Using HSE06 in the unnamed code, we searched for the share of Zr replaced by Sn at which the lattice parameter c of ZrO2 (P4_2/nmc) came to 5.3014 Å, within 0.0100 Å. Runs were possible only at the settings 0, 25, 50, 75 and 100 %, so the calculations were limited to these values.

The search began at 75 %, with a result of 5.3905 Å. The value was above the target. Since one run could not show the direction, a second run was made at 100 %, which gave 5.4543 Å.

From a straight line through the two most recent runs, the target lay at about 40 %. The next run was made at 50 %, the nearest available setting, and gave 5.2969 Å. The result was within the tolerance, and the search ended here after three runs.